Finding a crystal with the wanted density among crystals that contain selenium

Using PBE in VASP 6.6.1, I went through 10 crystals that contain selenium one at a time to find one with a density of 6.14 g/cm³, allowing 0.09 g/cm³. The table below gives the known mean atomic mass of each candidate.

```
candidate,structure,mean atomic mass (u)
RbAg2SnSe4,I-42m,92.0
Mg3Se4,P6/mmm,55.5
GaBiSe3,P-6m2,103.1
Si4Se,P-3m1,38.3
Ti3Se,P-6m2,55.6
Sn4Se3S,P1,93.0
Nb2PdSe5,P1,85.9
ZnBe2Se3,I-4m2,53.4
Sb5Se,P-3m1,114.6
NaSe7,Fm-3m,72.0
```

Among crystals that contain selenium, earlier results showed mean atomic mass and density mostly rising together: a higher mean atomic mass usually meant a higher density. This guided the choice. The first candidate was Ti3Se, and its density came out as 5.25 g/cm³. Too low, so I moved to a higher mean atomic mass and tried NaSe7, whose mean atomic mass is 72.0 u. The result was 5.75 g/cm³. From a linear estimate based on the last two results, the target corresponded to a mean atomic mass of roughly 84.8 u. The closest remaining candidate was Nb2PdSe5, at 85.9 u, which gave 3.99 g/cm³. The step to Nb2PdSe5 led away from the target, against expectation, so the mean atomic mass did not tell the whole story. The search continued. Since the value was too low, I went for GaBiSe3, with a higher mean atomic mass of 103.1 u. It came out at 5.57 g/cm³. The last two points, on a straight line, pointed to a mean atomic mass of about 109.3 u. Among the remaining crystals, Sb5Se with 114.6 u was closest. It gave 6.08 g/cm³. The result was within the tolerance, so the search among the crystals ended here after five runs.